Finding the strain along [1-100] under uniaxial stress that gives B2PN (P3m1) a chosen uniaxial stress

This section searches for the strain along [1-100] under uniaxial stress that brings the uniaxial stress of B2PN (P3m1) to -2.4 GPa, to within 0.5 GPa, using LDA calculations in SIESTA 5.4.2. Calculations can be run only at the settings -1, -0.5, +0.5 and +1 %, so the answer has to be taken from among these values.

The first run, at +1 %, gives 4.4 GPa. It is known that more stretching needs more tensile stress. As the value obtained so far is too high, the search moves to -0.5 %, and the result there is -2.4 GPa. The target, -2.4 GPa, is reached within the tolerance, so the search ends.